# Screening crystals that contain cadmium for a target volume per atom

This search covers 13 crystals that contain cadmium and targets a volume per atom of 24.02 Å³ within 0.80 Å³. The volume per atom is calculated for each candidate in turn, with r2SCAN in VASP.

Each candidate's mean atomic mass is already available, as shown below.

<table>
<tr><th>candidate</th><th>mean atomic mass (u)</th></tr>
<tr><td>Sr3Cd2O5 (Immm)</td><td>56.77</td></tr>
<tr><td>Ca3CdO4 (Cmmm)</td><td>37.08</td></tr>
<tr><td>Cd5Te4Se (R3m)</td><td>115.14</td></tr>
<tr><td>Cd2HgSe3 (I-4m2)</td><td>110.39</td></tr>
<tr><td>Cd2SeS (P-4m2)</td><td>83.96</td></tr>
<tr><td>CdGeAsP (Cc)</td><td>72.73</td></tr>
<tr><td>Cd12TeSeS10 (P1)</td><td>78.17</td></tr>
<tr><td>ZnCdO2 (P3m1)</td><td>52.45</td></tr>
<tr><td>Cd4HgTe3Se2 (Imm2)</td><td>119.10</td></tr>
<tr><td>Cd2TeSe (P3m1)</td><td>107.85</td></tr>
<tr><td>Cd2HgTe2Se (Imm2)</td><td>126.60</td></tr>
<tr><td>BeCd3TeSe3 (P3m1)</td><td>88.84</td></tr>
<tr><td>CaMg2CdO4 (Cm)</td><td>33.14</td></tr>
</table>

For crystals that contain cadmium, earlier results suggest that the volume per atom is mostly larger where the mean atomic mass is higher, and the search follows this trend. Cd2HgSe3 comes first, and its volume per atom is 29.18 Å³. The result is above the target. Next is BeCd3TeSe3, with a lower mean atomic mass of 88.84 u, giving 27.34 Å³. Drawing a straight line through the latest two results gives a mean atomic mass of about 49.96 u. We calculate ZnCdO2 (52.45 u) and obtain 14.06 Å³. A linear estimate from the last two points suggests a mean atomic mass near 79.74 u. Of those left, Cd12TeSeS10, at 78.17 u, comes closest and yields 26.46 Å³. The last two results point, on a straight line, to a mean atomic mass of about 73.11 u. The nearest remaining crystal is CdGeAsP, with 72.73 u, giving 23.83 Å³. This is the crystal we were after, which completes the search.